I was looking for one among 12 crystals that contain germanium with a volume per atom of 13.5 Å³, to within 0.7 Å³. Each candidate was calculated in turn in CP2K 2026.2 using LDA.

Each candidate's mean atomic mass was known in advance and is given here.

| candidate | structure | mean atomic mass (u) |
|---|---|---|
| MoGeO4 | Cmmm | 39 |
| Sc2Ge2Te5 | R3m | 97 |
| Cd2SiGeAs4 | I-4 | 78 |
| ZrSi2GeSn2N8 | Pm | 41 |
| GeSnTe2 | P4/mmm | 112 |
| Ge4Sn | I-4m2 | 82 |
| Ga2Ge2Se5 | P-3m1 | 76 |
| Si5GeC4 | Imm2 | 26 |
| ScGaGe2Te5 | R3m | 100 |
| Si7Ge3Sn2 | Cm | 54 |
| Si6GeSn | Cm | 45 |
| Ge2SiN4 | R3m | 33 |

Among crystals that contain germanium, earlier results showed mean atomic mass and volume per atom mostly rising together: a higher mean atomic mass usually meant a larger volume per atom. This guided the choice.

1. First I calculated Ge2SiN4. Its volume per atom was 9.1 Å³.
2. The result was below the target, so the next candidate needed a higher mean atomic mass. I chose Si7Ge3Sn2 (54 u), which gave 21.9 Å³.
3. Since the value was too high, I went for MoGeO4, with a lower mean atomic mass of 39 u. It came out at 9.9 Å³.
4. A straight line through the last two results put the target at a mean atomic mass of about 44 u. Of the crystals left, Si6GeSn came nearest (45 u), and it gave 21.2 Å³.
5. Joining the last two results with a straight line gave about 41 u for the mean atomic mass needed. I picked ZrSi2GeSn2N8 (41 u), the nearest one left, and got 13.2 Å³.

Since that was close enough to 13.5 Å³, this crystal was the one sought.